## Tuning the static permittivity of Li2HCl (R-3m) by strain along [1-100] under uniaxial stress

For Li2HCl (R-3m), the static permittivity depends on the strain along [1-100] under uniaxial stress. Using PBEsol in the unnamed code, we search for the strain along [1-100] under uniaxial stress that gives 16.85, within 0.10. Consider only 0, +1, +2 and +3 %, since runs at any other setting are not possible here.

Start with 0 %. The result is 16.65. At the outermost setting the value is too low. The remaining candidates all lie on one side, and the next is +2 %. This run gives 18.08. Between 0 % and +2 % the value passes the target, so the next setting is +1 %. The result is 17.23. The search ends without a setting that meets the target 16.85. The results for the neighbouring settings 0 % and +1 % bracket it, yet both lie outside the tolerance. Setting 0 % comes closest, with 16.65. By linear interpolation, the target would be reached at about +0.3 %.